**Si (diamond): setting the lattice parameter a by share of Si replaced by Ge**

The question is which share of Si replaced by Ge brings the lattice parameter a of Si (diamond) to 3.886 Å, within 0.006 Å. Calculations with PBEsol in GPAW answer it. The set of possible settings is limited to 0, 25, 50 and 75 %.

First setting: 75 %. Result: 3.977 Å. The first setting lay at the edge of the range. The resulting value was too high. The search could only continue in one direction. It continued with 25 %. The value there is 3.890 Å. At 25 %, the result is 3.890 Å. This meets the target of 3.886 Å. The search took two runs.